The question to be answered is at which number of layers the ionisation energy of PbI2 (P6_3mc) reaches 5.86 eV, within 0.01 eV. It is answered by calculations with RPBE+D3 in GPAW 26.7.0. Before the values were computed, the structures were relaxed with PBE+D3(BJ). Calculations can be carried out at the following settings only: 1, 2, 3 and 4 layers.

The search is begun at 2 layers, where 5.94 eV is found. A value above the target is obtained, and a second point is needed to see the trend. At 1 layer, the result is 6.02 eV.

A step in the opposite direction is required, and so 4 layers is chosen. It yields 5.83 eV. The target is bracketed by the runs at 2 layers and 4 layers. At 3 layers, which lies in between, a value of 5.86 eV is obtained. The required value, 5.86 eV, is reproduced within the tolerance, and the search is concluded.